Target: a net spin moment per atom of 1.26 μB, within 0.05 μB. The candidates are 10 crystals of three elements. Their net spin moment per atom is calculated one by one with revTPSS in VASP 6.6.1.

The mean nearest-neighbour distance of every candidate is known from earlier calculations. It is listed below.

| candidate | structure | mean nearest-neighbour distance (Å) |
|---|---|---|
| Ga2FeO4 | spinel | 2.004 |
| Fe2CoPb | F-43m | 2.599 |
| TaCrN2 | P4/mmm | 2.127 |
| BiFeO3 | R3m | 1.988 |
| LiTiTe2 | P-3m1 | 2.825 |
| Fe2CoSi | F-43m | 2.399 |
| NaCrO2 | C2/m | 2.100 |
| Fe2CoSn | F-43m | 2.552 |
| Fe2CoGe | F-43m | 2.443 |
| FeSbO3 | R3m | 1.952 |

The candidates are crystals of three elements. For such crystals of three elements, earlier results link a larger mean nearest-neighbour distance with a larger net spin moment per atom in most cases. The choice relies on this link. A first calculation for BiFeO3 gives 0.00 μB. That is too low. The next candidate has a larger mean nearest-neighbour distance. It is Fe2CoPb, with a mean nearest-neighbour distance of 2.599 Å. It gives 1.45 μB. The last two results suggest, on a straight line, a mean nearest-neighbour distance of about 2.519 Å. The nearest candidate still open is Fe2CoSn (2.552 Å). Its result is 1.34 μB. The result is above the target. So a crystal with a smaller mean nearest-neighbour distance comes next: Fe2CoGe, at 2.443 Å. It yields 1.26 μB. The match is found. The search ends here, after four runs.